## Determination of the biaxial strain in the (100) plane that yields a prescribed maximum atomic spin moment in Li4Fe3MoP4 (Amm2)

Calculations with LDA in GPAW are used to find the biaxial strain in the (100) plane for which Li4Fe3MoP4 (Amm2) attains a maximum atomic spin moment of 0.97 μB, to within 0.01 μB. The crystal structures had previously been relaxed with PBE. The settings considered here are restricted to -3, -2, -1 and 0 %.

A first calculation at 0 % gives 1.01 μB. Since the result at the outermost setting already exceeded the target, only settings on one side were left. The calculation was then repeated with -2 %, which gave 0.93 μB. A linear estimate from the last two runs places the target near -1.0 %. The closest setting available is -1 %, and it yields 0.97 μB. This lies within the tolerance, and the search was concluded after three runs.

The calculations are summarised below in the order of their execution.

```
strain (%)  max. spin moment of an atom (μB)
0                                       1.01
-2                                      0.93
-1                                      0.97
```